At which share of In replaced by Ga would the lattice parameter a of InAs (zinc blende) come to 6.029 Å, within 0.020 Å? We answered this with LDA runs in GPAW 26.7.0. The available runs covered 0, 25, 50, 75 and 100 % and no other settings.

A first run at 100 % gave 5.631 Å. Because the first run, at an extreme setting, already gave a value that was too low, the search could only move in one direction. 50 % came next and gave 5.826 Å.

The last step went the right way but not far enough, so the next run was at 25 %. It gave 5.920 Å. The change was in the right direction but too small, so we went on to 0 %, which gave 6.016 Å. It was within the tolerance, so the search stopped there.

All runs are collected in the following table in the order they were carried out.

```
share replaced (%),a (Å)
100,5.631
50,5.826
25,5.920
0,6.016
```